Searching crystals of space group C2/m for a wanted Young's modulus

Here is how I searched 12 crystals of space group C2/m for a Young's modulus of 149.85 GPa, within 9.00 GPa. The runs used MACE-MPA-0 in MACE, one candidate at a time. These are the volumes per atom from earlier calculations, one per candidate.

\begin{tabular}{lr}
\hline
candidate & volume per atom (Å³) \\
\hline
NiCu6 & 11.9 \\
Ba2ZrRuO6 & 14.7 \\
Al8CoNi3 & 15.2 \\
Li2AlGaO4 & 8.7 \\
TiNb3O8 & 11.9 \\
TaCu & 15.3 \\
TiSiSn2O8 & 10.9 \\
Y3Sc2AlN6 & 12.8 \\
HfSiSn2O8 & 11.3 \\
TaNbSe5 & 28.3 \\
Mg2Zn2SiGeS8 & 19.5 \\
CoCu4 & 11.8 \\
\hline
\end{tabular}

For crystals of space group C2/m, earlier results show a clear trend. A larger volume per atom usually means a lower Young's modulus. So I picked candidates with that in mind. The first candidate was Al8CoNi3. Its Young's modulus came out at 126.75 GPa. Too low. Next was Y3Sc2AlN6, with a smaller volume per atom of 12.8 Å³. The result was 282.38 GPa. The last two results, on a straight line, call for a volume per atom near 14.8 Å³. Among the remaining crystals, Ba2ZrRuO6 is closest with 14.7 Å³. Its result was 154.38 GPa. That matches 149.85 GPa within the tolerance. This is the one. It took three runs.